**Biaxial strain in the (110) plane as a control parameter for the Fermi velocity of Cu (fcc)**

The biaxial strain in the (110) plane at which the Fermi velocity of Cu (fcc) equals 10.99 ×10⁵ m/s within 0.01 ×10⁵ m/s is sought. Calculations are carried out with PBE in VASP. No setting other than -3, -1.5, 0, +1.5 and +3 % can be used in a run.

Starting at +1.5 %, the first result is 10.86 ×10⁵ m/s. With the value too low and the direction unknown, the next run is placed at +3 %, where 10.81 ×10⁵ m/s is found. The last two runs are joined by a straight line, which meets the target at roughly −2.4 %. A run at −3 %, the nearest available setting, yields 10.99 ×10⁵ m/s. The search therefore ends, the target of 10.99 ×10⁵ m/s having been reached within the tolerance after three runs.